Candidates among crystals that contain lead for a specified Fermi velocity

Question: which of 11 crystals that contain lead reaches a Fermi velocity of 8.147 ×10⁵ m/s, within 0.300 ×10⁵ m/s? I compute candidates one by one using WC in GPAW. All calculations start from structures relaxed with PBE.

Each candidate's mean atomic mass is known in advance. The table gives it.

```
candidate           mean atomic mass (u)
PbBi (CsCl type)                   208.1
PbBi (P4/mmm)                      208.1
CoAg2Pb (Heusler)                  120.5
GePb (zinc blende)                 139.9
SiPb (I-4m2)                       117.6
PbBi (R-3m)                        208.1
FeCoAgPb (F-43m)                   107.5
BePbS2 (P4/mmm)                     70.1
ZnPbTe2 (R-3m)                     131.9
ZnPbS2 (P4/mmm)                     84.2
FeCoCuPb (F-43m)                    96.4
```

I rely on a trend from earlier results for crystals that contain lead: those whose mean atomic mass is higher mostly have a Fermi velocity that is higher.

My first run is for PbBi (R-3m). The Fermi velocity is 11.426 ×10⁵ m/s.

Above the target, so the next candidate should have a lower mean atomic mass. GePb, at 139.9 u, gives 8.109 ×10⁵ m/s.

This is the crystal I was looking for, so the search ends here.